At what biaxial strain in the (001) plane does the density of Cr3WO12 (Pm) come to 4.544 g/cm³, give or take 0.005 g/cm³? This search answers the question with rVV10 calculations run in the unnamed plane-wave code. Runs are available at -1.5, 0, +1.5 and +3 % and at no other settings.

At 0 %, the starting point, the calculation yields 4.530 g/cm³.

The value obtained so far is too low. Since stretching a crystal usually lowers its density, the next run uses -1.5 %, which gives 4.545 g/cm³.

This is within the tolerance, so the search is complete.

Interpolation between the runs puts the setting for 4.544 g/cm³ itself at about -1.40 %.